For YAl2GaN4 (P-42m), the shear strain between [110] and [001] giving a minimum direct gap of 2.38 eV, within 0.01 eV, is located through PBEsol calculations in VASP. The available settings are limited to 0, +1.8, +3.6 and +5.4 %. No other values can be run.

A first calculation at 0 % yields 2.52 eV.
The first run already used a setting at the end of the range, and its value came out too high. That leaves only the settings on one side of it, so the next run uses +1.8 %. It gives 2.50 eV.
The step moved toward the target but fell short, so +3.6 % is next: 2.45 eV.
A straight-line estimate gives about +6.1 %. The nearest setting, +5.4 %, yields 2.38 eV.
With this result inside the tolerance, the search ends. It took four runs.